Finding a crystal with a chosen minimum direct gap among crystals that contain selenium

The task is to find, among 16 crystals that contain selenium, a crystal with a minimum direct gap of 1.59 eV give or take 0.10 eV. We work through the candidates one by one, using G0W0@PBE in ABINIT. The crystal structures had been relaxed beforehand with PBEsol.

We already know the mean atomic mass of all candidates, as the following table shows.

\begin{tabular}{lr}
\hline
candidate & mean atomic mass (u) \\
\hline
Cd3SeS2 (P3m1) & 80.05 \\
CsKMgSe2 (P-4m2) & 70.85 \\
MgSe (NiAs type) & 51.64 \\
Ca3SeS2 (P-6m2) & 43.89 \\
BeSe (wurtzite) & 43.99 \\
Cd2SeS (P-4m2) & 83.96 \\
MgSe (zinc blende) & 51.64 \\
Y2Se2S (P-6m2) & 73.56 \\
Ca3Te2Se (P-6m2) & 75.73 \\
MgHgTeSe (Pmm2) & 107.87 \\
KAu3Se2 (P-3m1) & 131.32 \\
RbAuSe (Cmcm) & 120.47 \\
RbAu3Se2 (P-3m1) & 139.05 \\
ZrHfSe4 (P-4m2) & 97.60 \\
Zn2CdSe2S (P3m1) & 72.20 \\
Zn3TeSeS (P3m1) & 72.46 \\
\hline
\end{tabular}

Among crystals that contain selenium, a higher mean atomic mass usually goes with a smaller minimum direct gap, according to earlier results. This helps us decide which candidate to try next.

Starting with ZrHfSe4, we find a minimum direct gap of 0.79 eV.

Too low. The next candidate should have a lower mean atomic mass, so we pick Cd2SeS, with 83.96 u, and get 1.57 eV.

This is the crystal we were looking for.